### Locating a target volume per atom among crystals that contain tellurium

Calculations with AM05 in VASP are made for one candidate at a time, to find which of 11 crystals that contain tellurium has a volume per atom of 31.8 Å³ within 0.4 Å³. Values of the mean atomic mass are known for all candidates and are summarised below.

| candidate | structure | mean atomic mass (u) |
|---|---|---|
| NaBiTe2 | P4/mmm | 121.79 |
| FeTe | rock salt | 91.72 |
| GaCuTeS | Cc | 73.23 |
| SrMgTe2 | P4/mmm | 91.78 |
| BeCu3Te4 | P-43m | 88.76 |
| PbBi2Te4 | I-4m2 | 162.22 |
| Sn3Te2S | I4/mmm | 107.23 |
| ZrSn3Te8 | R-3m | 122.35 |
| ScTe | NiAs type | 86.28 |
| ZnTe | wurtzite | 96.49 |
| InAuTe2 | P3m1 | 141.75 |

It is known from earlier results for crystals that contain tellurium that the volume per atom is mostly larger when the mean atomic mass is higher. The search is directed accordingly.

FeTe is calculated first and yields 18.8 Å³. As the value is too low, InAuTe2 is calculated next, its mean atomic mass being higher at 141.75 u. The result is 33.2 Å³. Too high a value is obtained, so the search moves to a lower mean atomic mass. For NaBiTe2, with 121.79 u, the result is 31.2 Å³. A straight line through the last two results places the target at a mean atomic mass of about 127.78 u. Of the remaining candidates, ZrSn3Te8 comes nearest (122.35 u) and gives 31.6 Å³. This crystal is therefore the one sought, and the search is ended.